The aim is to determine the biaxial strain in the (010) plane for which LiInSe2 (Pna2_1) attains an effective hole mass of 0.520 mₑ, within a tolerance of 0.002 mₑ. The calculations are carried out in VASP 6.6.1 with r2SCAN+rVV10. Calculations are available only at the following settings: -3, -2, -1 and 0 %.

The search begins at 0 %, where the result is 0.649 mₑ. At the extreme setting used first, the value was too high. This leaves only the settings on one side to be tried. The run at -1 % gives 0.532 mₑ.

The direction of the last step was correct, but its size was too small. Continuing in the same direction, the run at -2 % gives 0.525 mₑ. A linear estimate based on the last two results places the target near -2.7 %. The closest setting that can be used is -3 %, and it yields 0.521 mₑ. This is close enough to the target of 0.520 mₑ to satisfy the tolerance. The search therefore ends, having required four runs.

The runs described above are listed below in the order in which they were carried out.

| strain (%) | hole mass (mₑ) |
|---|---|
| 0 | 0.649 |
| -1 | 0.532 |
| -2 | 0.525 |
| -3 | 0.521 |